Calculations with PBEsol in VASP 6.6.1 are used to answer one question: at which biaxial strain in the (11-20) plane does TaCu3Se3S (R3m) reach a density of 6.07 g/cm³, within 0.01 g/cm³? Only a fixed set of settings can be run: 0, +0.5, +1 and +1.5 %.

The search begins at 0 %, and this run gives 6.19 g/cm³. Here the result is too high. Since stretching a crystal usually lowers its density, we can tell where to look rather than guess. The next run uses +1 %, and it yields 6.11 g/cm³. Drawing a straight line through the last two results, we expect the target near +1.50 %. We run at +1.5 %, the closest setting available, and obtain 6.07 g/cm³. The result lies within the tolerance, so no further runs are needed.